Which biaxial strain in the (110) plane brings the density of MnFeNi6 (P4/mmm) to 8.39 g/cm³, within 0.02 g/cm³, was established by successive MEAM calculations with LAMMPS. Only the settings 0, +1.2, +2.4 and +3.6 % can be examined, as the runs are restricted to these values.

A first run at 0 % produces 8.53 g/cm³. Because stretching a crystal usually lowers its density, a result that is too high points to the side of the range where +2.4 % lies, and the run at that setting gave 8.27 g/cm³. From the last two runs, a linear estimate puts the target at roughly +1.3 %. The closest setting that can be used is +1.2 %, where the value is 8.40 g/cm³. This meets the target: at +1.2 % the value is 8.40 g/cm³, reached after three runs.